Search for the biaxial strain in the (001) plane that brings the in-plane stress of Cr4Al3 (I4/mmm) to -4.34 GPa, within 0.40 GPa, using MACE-MPA-0 calculations in MACE 0.3.16. Possible settings for the runs: -1.6, -0.8, +0.8 and +1.6 % only.

At +1.6 % the result is 3.92 GPa. -0.8 % next, because the value is too high and more stretching needs more tensile stress. Result: -2.21 GPa. From a linear estimate the target lies at about -1.63 %. The run at -1.6 %, as near as is available, gives -4.56 GPa. The run at -1.6 %, with -4.56 GPa, is close enough to -4.34 GPa. Total: three runs.

Summary of the runs above, earliest first.

```json
[
  {"strain (%)": 1.6, "in-plane stress (GPa)": 3.92},
  {"strain (%)": -0.8, "in-plane stress (GPa)": -2.21},
  {"strain (%)": -1.6, "in-plane stress (GPa)": -4.56}
]
```